Search for a target transverse speed of sound among crystals of four elements

Which of 12 crystals of four elements has a transverse speed of sound of 1.976 km/s, to within 0.070 km/s? The transverse speed of sound is obtained candidate by candidate from PET-OMat-S calculations in UPET. From earlier calculations, the candidates have the following values of volume per atom.

| candidate | volume per atom (Å³) |
|---|---|
| Fe4Co2SiGe (P-4m2) | 11.37 |
| NbCr2AlS6 (R3) | 17.95 |
| Mg2Cd4Te3S3 (P3m1) | 30.02 |
| Zn2HgSe2S (I-4m2) | 24.59 |
| Ti2CoNiGe2 (Pmn2_1) | 13.93 |
| ZrHf2Cr3N6 (Amm2) | 10.61 |
| Ni4PtSi2Ge (Pmm2) | 12.40 |
| TaNbVC3 (C2/m) | 10.59 |
| Mg5Zn3SeS7 (P3m1) | 22.44 |
| Ga3InAsN3 (Cm) | 15.47 |
| Zn5TeSeS3 (R3m) | 22.63 |
| SrHfSb2Te2 (P4mm) | 29.07 |

Earlier results for crystals of four elements show that those with a larger volume per atom mostly have a lower transverse speed of sound. This trend guides the choice of candidates.

The first candidate is TaNbVC3, with a transverse speed of sound of 4.383 km/s. Since the result is too high, SrHfSb2Te2 is chosen next for its larger volume per atom (29.07 Å³). Its calculation yields 1.746 km/s. Since the result is too low, Zn2HgSe2S is chosen next for its smaller volume per atom (24.59 Å³). Its calculation yields 2.014 km/s. The calculation for Zn2HgSe2S gives 2.014 km/s, which meets the target of 1.976 km/s. The search required three runs.